Calculations with WC in SIESTA were performed for one candidate at a time, to identify which of 8 crystals that contain cadmium has a bulk modulus of 53.9 GPa within 4.0 GPa.

Values of the formation energy from earlier calculations are collected below for all candidates.

```
candidate          formation energy (eV/atom)
CdHgSeS (P3m1)                         -0.424
Zn3CdSeS3 (P3m1)                       -0.702
Zn3CdO4 (Amm2)                         -1.439
ZnCdO2 (P-4m2)                         -1.281
CdSnSb2 (I-42d)                         0.037
ZnCd3O4 (P-43m)                        -1.171
HfCdN2 (I4_1/amd)                      -1.057
Zn3Cd2Se2S3 (R3m)                      -0.634
```

Within crystals that contain cadmium, earlier results link a higher formation energy to a lower bulk modulus in most cases. The candidates were chosen on this basis.

The search starts with Zn3Cd2Se2S3, which gives 60.0 GPa. Since the value exceeds the target, CdHgSeS was taken next because of its higher formation energy of -0.424 eV/atom. The result is 58.6 GPa. The value lies above the target. CdSnSb2, whose formation energy is higher at 0.037 eV/atom, was calculated next and gives 42.5 GPa. The search was stopped after three runs. According to the results so far and the rule used to select candidates, the sought crystal should have a formation energy in the range -0.424 eV/atom to 0.037 eV/atom. No untried candidate lies in this range, and the closest value obtained was 58.6 GPa, for CdHgSeS.